This search covers 11 bromine-doped crystals. We seek a change in volume per atom of 0.79 % within 0.10 %. Each candidate is calculated in turn with PBEsol in the unnamed code. Earlier calculations provide the following values of distance to the site's neighbours.

\begin{tabular}{lrrr}
\hline
candidate & crystal structure & defect & mean distance to neighbours (Å) \\
\hline
GeSnSeS3 & P1 & Br-doped, cell of 36 atoms & 2.70 \\
TiO2 & I4\_1/amd & Br-doped, cell of 30 atoms & 2.46 \\
Ba5Ta4O15 & P-3m1 & Br-doped, cell of 24 atoms & 2.55 \\
CdCu2GeS4 & Pmn2\_1 & Br-doped, cell of 32 atoms & 2.63 \\
Hf5Te4 & I4/m & Br-doped, cell of 27 atoms & 2.85 \\
BaSi2 & Pnma & Br-doped, cell of 24 atoms & 3.17 \\
MoP2 & Cmc2\_1 & Br-doped, cell of 36 atoms & 2.40 \\
Nb3Se4 & P6\_3/m & Br-doped, cell of 42 atoms & 2.75 \\
NaSbSe2 & R-3m & Br-doped, cell of 64 atoms & 3.04 \\
In2CuAsSe2 & I-4m2 & Br-doped, cell of 30 atoms & 2.83 \\
Zn5CdTe3Se3 & P3m1 & Br-doped, cell of 36 atoms & 2.73 \\
\hline
\end{tabular}

Earlier results for bromine-doped crystals show that a larger distance to the site's neighbours mostly goes with a smaller change in volume per atom. This guides the choice.

For Br-doped CdCu2GeS4, the first candidate, the change in volume per atom is 2.40 %. This is too high, so a crystal with a larger distance to the site's neighbours is next: Br-doped In2CuAsSe2, with 2.83 Å. It gives 2.16 %. Too high, so a crystal with a larger distance to the site's neighbours is tried: Br-doped NaSbSe2, at 3.04 Å, which gives 0.84 %. This crystal matches the target of 0.79 %. No further candidates are needed.